We searched for the share of Te replaced by S at which WMoTe4 (single layer) had a formation energy of -0.66 eV/atom, allowing a deviation of 0.03 eV/atom. All runs used PET-OMat-S in UPET. We could only run calculations at 0, 25, 50, 75 and 100 %, so we limited the search to these settings.

We began with a run at 0 %, which gave -0.18 eV/atom. We had started at one end of the range, and the result there was already too high. Because no setting lay further out on that side, the search could only continue in the other direction. The next run used 25 % and returned -0.33 eV/atom. The last two runs defined a straight line, which met the target at about 80 %. We chose 75 % as the nearest setting, and it gave -0.59 eV/atom. A linear estimate from the last two runs put the target near 88 %. We used 100 %, the closest setting we could take, and obtained -0.68 eV/atom. Since this was close enough to the target of -0.66 eV/atom, no further runs were needed.

The following table summarizes each run described above, from the first to the last.

```
share replaced (%)  formation energy (eV/atom)
0                                        -0.18
25                                       -0.33
75                                       -0.59
100                                      -0.68
```